**Finding the biaxial strain in the (001) plane that gives NaAg3I4 (P-43m) its target volume per atom**

At which biaxial strain in the (001) plane does the volume per atom of NaAg3I4 (P-43m) hit 37.29 Å³, within 0.01 Å³? We find out by running PET-MAD-S 1.6 calculations in UPET 0.3.1. We can run the calculations at -1.5, -0.75, 0, +0.75 and +1.5 % and at no other settings.

Starting point: +1.5 %, which gives 37.43 Å³.

So far the result is too high. We know that stretching a crystal usually gives it more volume, so that points to 0 % as the next setting. It gives 37.35 Å³.

The step helped but did not reach the target, so the next run goes further, to −0.75 %. It comes out at 37.29 Å³.

The search ends here, since this is within the tolerance. Total: three runs.

For reference, here are all the runs described above, in the order they were made:

| strain (%) | volume per atom (Å³) |
|---|---|
| 1.5 | 37.43 |
| 0 | 37.35 |
| −0.75 | 37.29 |